The density of MnTl4SnF12 (R-3m) should come to 6.42 g/cm³, within 0.01 g/cm³. Calculations in VASP 6.6.1 with r2SCAN show at which biaxial strain in the (0001) plane this happens. Runs are possible only at -1, -0.5, 0, +0.5 and +1 %.

We start at 0 % and get 6.48 g/cm³. Because stretching a crystal usually lowers its density, a value that is too high calls for a step toward +1 %. That run yields 6.42 g/cm³. This meets the target of 6.42 g/cm³ within the tolerance, and the search stops.